Ca4ZnO5 (I4/mmm): the strain along [001] under uniaxial stress that gives a volume per atom of 13.035 Å³ within 0.030 Å³ is sought. Each run uses rigid-ion Morse in LAMMPS 22 Jul 2025. The available settings are -3, -1.5, 0, +1.5 and +3 %, and no others can be run.

Starting at 0 %: 12.900 Å³. As stretching a crystal usually gives it more volume, a value that is too low calls for a step toward +3 %. That run gives 13.159 Å³.

A straight line through the last two runs reaches the target near +1.6 %. Nearest available setting +1.5 % gives 13.028 Å³. That meets the target of 13.035 Å³ within tolerance. Search closed after three runs.